**Selection of a crystal with a given minimum direct gap from crystals that contain zinc**

The question is which of 11 crystals that contain zinc has a minimum direct gap of 2.6 eV, within 0.2 eV. The minimum direct gap is calculated for one candidate at a time with PBE in GPAW 26.7.0. The mean atomic mass is already known for each candidate and is listed below.

| candidate | mean atomic mass (u) |
|---|---|
| CaZnC2O6 (R-3) | 22.5 |
| MgZnF4 (Cmmm) | 27.6 |
| Mg3Zn3Cd2O8 (P3m1) | 38.9 |
| MgZn2Cd2O5 (C2/m) | 46.0 |
| Mg3Zn4CdO8 (Pm) | 35.9 |
| Mg6ZnCdO8 (C2/m) | 28.2 |
| MgZn5Hg2Te8 (P3m1) | 110.8 |
| MgZn3O4 (Pm-3m) | 35.6 |
| ZnCd2S3 (Imm2) | 64.4 |
| Cs2CaZnBr6 (Fm-3m) | 85.1 |
| ZnP2 (P2_1/c) | 42.4 |

For crystals that contain zinc, earlier results indicate that the minimum direct gap is mostly smaller when the mean atomic mass is higher. This trend was applied when selecting candidates.

The first candidate is MgZn5Hg2Te8, for which 0.4 eV is obtained.

With the result below the target, ZnCd2S3 is calculated next, as its mean atomic mass of 64.4 u is lower. This yields 1.2 eV.

Too low a value is found, so the search moves to a lower mean atomic mass. For Mg3Zn3Cd2O8, with 38.9 u, 0.7 eV is obtained.

The rule of thumb is not followed by Mg3Zn3Cd2O8, whose result lies further from the target. Other factors than the mean atomic mass must play a part, and the search is continued. Since the value is too low, a lower mean atomic mass is looked for. CaZnC2O6 (22.5 u) is chosen and gives 4.9 eV.

The linear estimate from the last two results is a mean atomic mass of about 31.5 u. The remaining candidate nearest to that is Mg6ZnCdO8, at 28.2 u, and it gave 2.6 eV.

This crystal is therefore the one that was sought, and the search ends after five runs.